# Searching among films that contain lithium for a chosen ionisation energy

To find which of 13 films that contain lithium reaches an ionisation energy of 4.0 eV within 0.2 eV, candidates are calculated in turn with PBE in GPAW 26.7.0. The crystal structures used here had been relaxed beforehand with PBEsol.

Previous calculations supply the band gap of all candidates, as shown in the table below.

| candidate | crystal structure | film | band gap (eV) |
|---|---|---|---|
| LiZnPS4(100) | I-4 | 8.6 Å | 2.7 |
| LiNbO3(0001) | R-3 | 18.9 Å | 4.0 |
| RbLiF2(001) | C2/c | 3.9 Å | 5.0 |
| Li3Sb(110) | Fm-3m | 11.5 Å | 0.9 |
| Na2Li3I5(001) | – | 15 Å, Na at the surface | 4.1 |
| Li2MnO2(0001) | P-3m1 | 15.7 Å | 0.2 |
| LiAgCl2(11-20) | R-3m | 5.6 Å | 2.3 |
| Li3Cu2I5(001) | – | 15 Å, Cu at the surface | 0.4 |
| Li4NF(001) | I4_1/a | 4.9 Å | 0.8 |
| Li2GeO3(110) | Cmc2_1 | 4.8 Å | 3.5 |
| LiBeBO3(010) | P-1 | 11.9 Å | 4.6 |
| LiAuF6(10-10) | R-3 | 5.8 Å | 0.5 |
| LiInO2(001) | I4_1/amd | 7.0 Å | 1.0 |

Previous work on films that contain lithium indicates that a larger band gap usually accompanies a higher ionisation energy. This relation helps decide which candidate to try next.

The first calculation, for Li4NF(001), yields an ionisation energy of 2.5 eV. As the result falls short of the target, we turn to a crystal with a larger band gap, namely LiAgCl2(11-20) (2.3 eV), which yields 5.3 eV. As the result exceeds the target, we turn to a crystal with a smaller band gap, namely Li3Sb(110) (0.9 eV), which yields 4.0 eV. Its result matches the target of 4.0 eV within the tolerance, so the search stops after three runs with this crystal.